Using PBEsol in VASP, we look for the biaxial strain in the (001) plane that brings the density of states near the Fermi level of BaPd2Sb2 (P4/mmm) to 0.45 states/eV per atom, within 0.01 states/eV per atom. We treat the settings as a discrete list: -2, -1, 0, +1 and +2 %. A run at any value outside this list is not possible.

We start with 0 % and obtain 0.40 states/eV per atom. We fall short of the target, but one point does not tell us which way to move. A second run at +1 % gives 0.37 states/eV per atom. The last two runs, joined by a straight line, put the target at about −1.7 %. We take −2 % as the nearest setting and find 0.53 states/eV per atom. The runs at −2 % and 0 % lie on either side of the target. We therefore calculate at −1 % and find 0.45 states/eV per atom. With this value inside the tolerance, the search is complete after four runs.